Among 14 crystals of space group R3m, which one reaches a volume per atom of 30.4 Å³ within 0.8 Å³? The volume per atom is calculated for a single candidate at a time, using AM05 in SIESTA 5.4.2.

The table below lists the known mean atomic mass of each candidate.

| candidate | mean atomic mass (u) |
|---|---|
| Cd3Hg2Se3S2 | 103.94 |
| SiGe | 50.36 |
| Ga5AsP4 | 54.74 |
| Mg2Zn3Se5 | 63.96 |
| MgZnO2 | 30.42 |
| Hf3GeO8 | 61.34 |
| GeSnPb12 | 191.27 |
| SbTe3 | 126.14 |
| HgS | 116.33 |
| AlGa4As2P3 | 54.86 |
| Mg2TeSe | 63.80 |
| Be2SeSO2 | 26.84 |
| Al2O3 | 20.39 |
| Zn2TeS | 72.60 |

Among crystals of space group R3m, a higher mean atomic mass has mostly gone together with a larger volume per atom in earlier results. This helps us decide which candidate to try.

1. For the first candidate, Hf3GeO8, the calculation gives 27.4 Å³.
2. Too low, so we move to a higher mean atomic mass and try Mg2Zn3Se5 (63.96 u). Its result is 24.8 Å³.
3. The rule of thumb fails for Mg2Zn3Se5, whose result lies further from the target. So the mean atomic mass is not all that counts. We continue. To bring the result up, we choose Cd3Hg2Se3S2, whose mean atomic mass is higher at 103.94 u. The calculation gives 27.9 Å³.
4. A linear estimate from the last two results places the target near a mean atomic mass of 136.18 u. The closest remaining candidate is SbTe3, at 126.14 u, which gives 30.8 Å³.

This is the crystal we were looking for, and the search ends here.